**Adjusting the share of Se replaced by S to set the lattice parameter a of CsYHgSe3 (Cmcm)**

To find the share of Se replaced by S for which the lattice parameter a of CsYHgSe3 (Cmcm) equals 4.214 Å within 0.006 Å, we run a series of MACE-MPA-0 calculations in MACE 0.3.16. The calculations are limited to a fixed set of settings, namely 0, 16.7, 50, 83.3 and 100 %.

The search begins at 100 %, with a result of 4.198 Å. Next came 50 %, which gave 4.242 Å. It was chosen because the first run, made at the outermost setting, had produced a value that was too low, leaving only the settings on one side. A linear estimate through the two most recent results points to about 82 %. At 83.3 %, the nearest setting available, we get 4.214 Å. That is within the tolerance, so the search stops here.

All runs mentioned above appear in the table below, arranged in the order in which they were performed.

```
share replaced (%),a (Å)
100,4.198
50,4.242
83.3,4.214
```